For ZnS (wurtzite), the pressure was sought at which the Poisson's ratio equals 0.345, within 0.003. The answer was obtained from PET-OMAD-S calculations in UPET 0.3.1. Only 0, 2.5, 5 and 7.5 GPa are available as settings for these runs.

A first run was made at 7.5 GPa and gave 0.363. Since the first run already used an extreme setting and its value came out too high, the search could only continue in one direction. The next run was made at 5 GPa, which gave 0.346. The tolerance is met by this value, so the search was concluded.